## The volume per atom of crystals of three elements and the choice of a suitable crystal

Using MACE-MPA-0 in MACE, the volume per atom is calculated for one candidate after another, in order to find which of 10 crystals of three elements reaches 13.22 Å³ within 0.60 Å³. The candidates are listed below together with their known mean atomic mass.

```
candidate,structure,mean atomic mass (u)
Ca2SiO4,I4/mmm,24.61
CsNbO3,Amm2,54.76
TiGe2O6,I4/mmm,32.12
Zn3CdO4,Pm,46.57
KInS2,I4/mcm,54.51
GeSn2C,R3m,80.52
K6BiAs,P4/mmm,64.81
PdMoSi,half-Heusler,76.82
LaBiO3,P-3m1,79.18
NdCuSn,P6_3mc,108.83
```

Since earlier results for crystals of three elements show that a higher mean atomic mass mostly accompanies a larger volume per atom, this relation serves as a guide in choosing among the candidates.

Starting with TiGe2O6, the calculated volume per atom is 9.29 Å³.

The value is too low. Taking Zn3CdO4 next, whose mean atomic mass is 46.57 u and thus higher, gives 13.45 Å³.

The result matches the target of 13.22 Å³ within the tolerance, so this crystal is the one looked for, found after two runs.